# The work function of films that contain zinc and a search for a chosen value

In this part I wanted to find out which of 10 films that contain zinc has a work function of 3.891 eV, within 0.030 eV. I calculated the work function for one candidate at a time with PBE in GPAW.

I started from earlier calculations of the mean nearest-neighbour distance, which I collected for all candidates in this table:

| candidate | crystal structure | film | mean nearest-neighbour distance (Å) |
|---|---|---|---|
| ScZnAlPd(110) | F-43m | 4.5 Å | 2.6315 |
| ZnCuS2(010) | Pmc2_1 | 13.0 Å | 2.2753 |
| ZrHfZn2(110) | P4mm | 8.7 Å | 2.7774 |
| Li2ZnSi3(11-20) | P3m1 | 8.1 Å | 2.4847 |
| Sr2ZnPdSi6(010) | Cm | 4.4 Å | 2.6045 |
| ZnAl2Ni(100) | P2_1/m | 12.4 Å | 2.4886 |
| ZnSnN2(11-20) | P-6m2 | 5.5 Å | 2.0693 |
| SrZnPdSi2(100) | I-4m2 | 6.4 Å | 2.5897 |
| LiZn(111) | Fd-3m | 7.1 Å | 2.5774 |
| ZnRuB4(110) | Pmm2 | 4.9 Å | 1.8327 |

My choice was guided by a trend in earlier results for films that contain zinc: those with a larger mean nearest-neighbour distance mostly have a smaller work function. The first candidate I calculated was ZnSnN2(11-20), and its work function came out as 4.650 eV. Because the result was too high, I looked for a larger mean nearest-neighbour distance and chose Li2ZnSi3(11-20) at 2.4847 Å. I got 4.065 eV. I drew a straight line through my last two results, which reaches the target at a mean nearest-neighbour distance of roughly 2.6083 Å. I therefore chose Sr2ZnPdSi6(010), whose mean nearest-neighbour distance is 2.6045 Å, and got 3.872 eV. This crystal matches the target of 3.891 eV within the tolerance, which ended my search.